Finding the right band gap among crystals of space group C2/m that contain oxygen

We look for a band gap of 3.486 eV, within 0.200 eV, among 13 crystals of space group C2/m that contain oxygen. The band gap is calculated with PW91 in VASP 6.6.1, one candidate at a time. The crystal structures were relaxed beforehand with a different method, PBE. Here is the mean atomic mass of each candidate. These values are already known.

| candidate | mean atomic mass (u) |
|---|---|
| Cd2P2O7 | 36.25 |
| Ba2LaNbO6 | 60.25 |
| Al2O3 | 20.39 |
| Cd2Bi2O7 | 68.62 |
| Ga2O3 | 37.49 |
| Hf3GeO8 | 61.34 |
| Ti2VWO8 | 38.21 |
| TiO2 | 26.62 |
| Si3GeO8 | 23.74 |
| Cd2As2O7 | 44.24 |
| HfRuPb2O6 | 79.00 |
| V2Cd2O7 | 39.88 |
| LuScO3 | 53.58 |

Among crystals of space group C2/m that contain oxygen, a higher mean atomic mass mostly goes with a smaller band gap, according to earlier results. That helps us pick the next candidate.

We start with Cd2As2O7. The result is 1.676 eV. That is too low. So next we pick a crystal with a lower mean atomic mass: Si3GeO8, at 23.74 u. It gives 3.473 eV. This is the crystal we were looking for.